We're looking through 13 crystals that contain oxygen for a density of 3.031 g/cm³, with a tolerance of 0.200 g/cm³. The density of each candidate is calculated with PBEsol in GPAW 26.7.0 as we go.

What we have to start with is the mean atomic mass of each one:

```
candidate         structure  mean atomic mass (u)
ZrSiO4                   P2                  30.6
BaHgO2               P3_121                  92.5
Zr2CoNiO6                R3                  39.6
TaAlO4                 C2/c                  45.3
Co2PtSnO4              C2/m                  62.0
BiFeO3                  R3m                  62.6
ScFe2BiO6                R3                  46.2
HfSi3O8                C2/m                  32.6
Sn2P2O7              P2_1/c                  37.4
Ba2HfTiO6            P4/mmm                  59.7
YAlO3                I4/mcm                  32.8
KIO4                 I4_1/a                  38.3
HfGeO3     cubic perovskite                  59.8
```

Because earlier results for crystals that contain oxygen show a higher mean atomic mass mostly paired with a higher density, the mean atomic mass guides which candidate to try.

Starting with BaHgO2, we get a density of 7.873 g/cm³. The result exceeds the target, and the search turns to a lower mean atomic mass. The choice is ScFe2BiO6, at 46.2 u, which yields 6.973 g/cm³. That is too high, so a crystal with a lower mean atomic mass comes next: ZrSiO4, with a mean atomic mass of 30.6 u. It gives 3.023 g/cm³. Here we have it: this crystal is the one we wanted.